The question is which of 12 crystals that contain gallium has a Debye temperature of 233.4 K, within 10.0 K. The Debye temperature is calculated with MACE-MPA-0 in MACE, one candidate at a time. Based on earlier calculations, the candidates have the following mean nearest-neighbour distance:

| candidate | structure | mean nearest-neighbour distance (Å) |
|---|---|---|
| KGaO2 | R-3m | 2.219 |
| AlGa5In2As8 | Cm | 2.502 |
| Li2AlGaO4 | C222_1 | 1.841 |
| GaAuAsCl | I2_12_12_1 | 2.429 |
| GaPt7 | Fm-3m | 2.796 |
| AlGa3SbAs3 | Amm2 | 2.508 |
| GaN | wurtzite | 1.962 |
| GaIn2As3 | Cm | 2.580 |
| AlGa3SbAs3 | Cm | 2.504 |
| Y6AlGaN8 | P3m1 | 2.064 |
| ScGaIn6O12 | R3 | 2.100 |
| Al2Ga3InSb4As2 | Cm | 2.589 |

To pick the next candidate, it helps that earlier results for crystals that contain gallium show the Debye temperature mostly falling as the mean nearest-neighbour distance rises: a larger mean nearest-neighbour distance tends to mean a lower Debye temperature.

First up is ScGaIn6O12, which gives 446.8 K.

That is too high, so a crystal with a larger mean nearest-neighbour distance comes next: AlGa3SbAs3 (Amm2), whose mean nearest-neighbour distance is 2.508 Å. It gives 273.8 K.

Drawing a straight line through the last two points, the target sits near a mean nearest-neighbour distance of 2.603 Å. The closest remaining candidate is Al2Ga3InSb4As2 at 2.589 Å, which gives 250.3 K.

To bring the value down, GaPt7 is next, as its mean nearest-neighbour distance is larger (2.796 Å). The result is 239.6 K.

With that, the search is over, since this crystal meets the target within tolerance.